**Which share of In replaced by Al brings GaIn4As5 (Cm) to the wanted volume per atom**

The question was at which share of In replaced by Al the volume per atom of GaIn4As5 (Cm) reaches 22.8 Å³, within 0.2 Å³. I answered it with r2SCAN calculations in VASP. Runs are possible at 0, 37.5, 62.5, 75 and 100 % and at no setting in between.

First I tried 0 % and got 27.4 Å³. After the first result came back too high at an end of the range, the search could only go one way. 37.5 % was next in line and returned 25.5 Å³. A linear estimate from the last two runs gives about 91 %. Running at 100 %, the nearest setting available, gave 22.8 Å³. Since that falls inside the tolerance, no further runs were needed. In total it took three runs.